At which strain along [0001] under uniaxial stress does the volume per atom of Al2O3 (R3m) reach 8.91 Å³, to within 0.01 Å³? We answer this with LDA calculations in CP2K 2026.2. Only the settings 0, +0.8, +1.6 and +2.4 % are available for runs.

The first run, at 0 %, gives 8.81 Å³.

Because stretching a crystal usually gives it more volume, a value that is too low calls for +0.8 % next. This run gives 8.86 Å³.

A linear estimate from the last two runs puts the target near +1.60 %. We run at +1.6 %, the closest setting available, and get 8.91 Å³.

The result lies within the tolerance, and the search is done after three runs.

The following table gives each of these runs in turn, from first to last.

<table>
<tr><th>strain (%)</th><th>volume per atom (Å³)</th></tr>
<tr><td>0</td><td>8.81</td></tr>
<tr><td>0.8</td><td>8.86</td></tr>
<tr><td>1.6</td><td>8.91</td></tr>
</table>